At which biaxial strain in the (001) plane does the mean nearest-neighbour distance of AuSn2 (Pbca) reach 2.776 Å, within 0.001 Å? To answer this, calculations with PET-MAD-S 1.6 in UPET are run at several settings. The calculations, however, can only be carried out at -1.5, -0.75, 0, +0.75 and +1.5 %, and at no other settings.

A first calculation at +0.75 % returns 2.767 Å. The result up to this point is too low. It is known that stretching a crystal usually moves its atoms apart, so the setting has to be shifted accordingly, and with +1.5 % the calculation gives 2.776 Å. Since this is within the tolerance, no further runs are needed, and the search ends after two runs.